This section describes a search among 11 crystals of space group Aem2 that contain sulfur for a lattice parameter a of 7.924 Å, with a tolerance of 0.030 Å. Calculations are performed with PBEsol in VASP 6.6.1, one candidate at a time.

The mean atomic mass of each candidate is already known and is listed in the following table.

| candidate | mean atomic mass (u) |
|---|---|
| GaInHgS4 | 73.34 |
| InAgS2 | 71.70 |
| ZnAg2SnS4 | 66.01 |
| Cu2ZnSnS4 | 54.93 |
| CdAg2SnSe2S2 | 83.62 |
| Ag2GePbS4 | 77.98 |
| MgAg2GeS4 | 55.11 |
| GaAuTeS | 106.59 |
| LiGa2CuS4 | 42.27 |
| Mg2AlAgS4 | 38.96 |
| Hg4Te2SeS | 146.07 |

In earlier results for crystals of space group Aem2 that contain sulfur, the lattice parameter a is mostly larger when the mean atomic mass is higher. The selection of candidates is based on this.

As the first candidate, InAgS2 is calculated, and its lattice parameter a comes out as 8.181 Å.

A lower mean atomic mass is sought in the next candidate because the last result lies above the target. This leads to Cu2ZnSnS4, with 54.93 u, which gives 7.646 Å.

Drawing a straight line through the last two points, the target should sit near a mean atomic mass of 63.64 u. ZnAg2SnS4 is nearest among those left, with 66.01 u, and comes out at 8.058 Å.

A linear estimate from the last two results places the target near a mean atomic mass of 62.41 u. The closest remaining candidate is MgAg2GeS4, at 55.11 u, which yields 7.965 Å.

The search was ended at this stage. According to the guiding rule and the values computed so far, a mean atomic mass between 54.93 u and 55.11 u would be required. None of the untried candidates has a mean atomic mass in that range. The closest value, 7.965 Å, was obtained for MgAg2GeS4.